Tuning the mean nearest-neighbour distance of C (single layer) by biaxial strain in its plane

Using LAMMPS with LCBOP, I looked for the biaxial strain in its plane at which the mean nearest-neighbour distance of C (single layer) came to 1.4313 Å, allowing a deviation of 0.0010 Å. Runs were possible at -1, -0.5, 0, +0.5 and +1 % and at no other settings.

Starting at 0 %, I got 1.4199 Å. The result so far was too low, and stretching a crystal usually moves its atoms apart. That pointed to +1 % as the next setting, which gave 1.4341 Å.

The results at 0 % and +1 % bracketed the target, so I ran +0.5 % next, between them, and got 1.4270 Å. In the end there was no suitable setting. The target of 1.4313 Å fell between the results of +0.5 % and +1 %, adjacent settings whose values both lay outside the tolerance. The nearer one was +1 %, with 1.4341 Å, and a linear estimate placed the target near +0.80 %.